**Determination of the pressure at which Rb12IBr10Cl (C2/m) attains a prescribed band gap**

At which pressure does the band gap of Rb12IBr10Cl (C2/m) come to 5.0 eV, within 0.1 eV? Calculations with HSE06@PBE, carried out in GPAW, are used to answer this. Before these calculations, the structures were relaxed with r2SCAN. A run may be performed at each of the settings 0, 1.5, 3 and 4.5 GPa, but at no other setting.

A first run is made at 0 GPa. It gives 4.8 eV.

The first run, at the extreme setting, gave a value that was too low, which leaves only one direction open. The run at 1.5 GPa comes next and yields 5.0 eV. This lies within the tolerance of the target value, and no further runs are needed.